At which biaxial strain in the (001) plane does the density of VWN2 (Pmm2) reach 11.62 g/cm³, within 0.02 g/cm³? We answer this with PBEsol calculations in VASP 6.6.1. We can run calculations only at 0, +0.8, +1.6 and +2.4 %.

The search begins at +2.4 %, with a result of 11.36 g/cm³. The value so far is too low. Since stretching a crystal usually lowers its density, the search moves to +1.6 %, which gives 11.49 g/cm³. From a linear estimate on the last two points, the target lies at about +0.80 %. The run at the nearest setting, +0.8 %, gives 11.63 g/cm³. The target of 11.62 g/cm³ is met within the tolerance, so no further run is needed.